Matching a required minimum direct gap within crystals of three elements

Among 10 crystals of three elements, the aim is a minimum direct gap of 3.598 eV (tolerance 0.300 eV). Candidates are calculated one by one using DD-r2SCANH in VASP 6.6.1. The structures used here were obtained from an earlier relaxation with PBEsol.

The mean atomic mass of each candidate is already known and listed below.

<table>
<tr><th>candidate</th><th>structure</th><th>mean atomic mass (u)</th></tr>
<tr><td>ZnCd3Te4</td><td>P-43m</td><td>114.1</td></tr>
<tr><td>NbTlF8</td><td>Amm2</td><td>44.9</td></tr>
<tr><td>ScNbF8</td><td>Amm2</td><td>29.0</td></tr>
<tr><td>ZnCd3Se4</td><td>P-43m</td><td>89.8</td></tr>
<tr><td>KHS</td><td>Pmc2_1</td><td>24.1</td></tr>
<tr><td>Ga3SbP2</td><td>Imm2</td><td>65.5</td></tr>
<tr><td>ZnCd3S4</td><td>P-43m</td><td>66.4</td></tr>
<tr><td>TaCu3S4</td><td>P-43m</td><td>62.5</td></tr>
<tr><td>Li3NbO4</td><td>I-42m</td><td>22.2</td></tr>
<tr><td>NbAlF8</td><td>Amm2</td><td>27.2</td></tr>
</table>

Guided by earlier results for crystals of three elements, in which the minimum direct gap is mostly smaller where the mean atomic mass is higher, the search proceeds accordingly. For KHS, the first candidate, the minimum direct gap comes out as 6.229 eV. To lower the result, the search moves to a higher mean atomic mass with NbTlF8 (44.9 u), which gives 6.349 eV. The rule of thumb fails for NbTlF8, whose result moved away from the target. The mean atomic mass alone does not decide the outcome. To lower the result, the search moves to a higher mean atomic mass with ZnCd3S4 (66.4 u), which gives 2.746 eV. A linear estimate from the last two results places the target near a mean atomic mass of 61.3 u. The closest remaining candidate, TaCu3S4 at 62.5 u, yields 3.639 eV. With the target of 3.598 eV met, this crystal is the one sought, found after four runs.